## Search over pressure for a target minimum direct gap in GaAs (zinc blende)

Calculations with r2SCAN in VASP determine at which pressure the minimum direct gap of GaAs (zinc blende) comes to 1.03 eV within 0.03 eV. The available settings are limited to 0, 1.5, 3 and 6 GPa.

At 0 GPa, the first calculation yields 0.94 eV. Since the first run starts from the edge of the range and gives too low a value, the search can only move one way. The run with 1.5 GPa follows and gives 1.10 eV. Between 0 GPa and 1.5 GPa, two adjacent settings, the result passes the target of 1.03 eV, but neither run lands within the tolerance. We report 1.5 GPa as the closest, with 1.10 eV. Linear interpolation places the target at about 0.8 GPa.